# Al2GaIn2N5 (R3m): finding the biaxial strain in the (0001) plane that gives the wanted density

The task is to find the biaxial strain in the (0001) plane that brings the density of Al2GaIn2N5 (R3m) to 5.79 g/cm³, within 0.02 g/cm³. Calculations with PET-OMAD-S+D3(BJ) in UPET 0.3.1 answer it. At present the workflow accepts just the settings -2.4, -1.2, 0, +1.2 and +2.4 %.

Our first run uses 0 % and returns 5.68 g/cm³. The last run leaves the value too low. It is known that stretching a crystal usually lowers its density. Accordingly, the next run takes -2.4 %, giving 5.89 g/cm³. Drawing a straight line through the last two results, we expect the target at about -1.3 %. The closest setting we can use is -1.2 %, which gives 5.79 g/cm³. The search ends here: -1.2 % gives 5.79 g/cm³, which meets the target.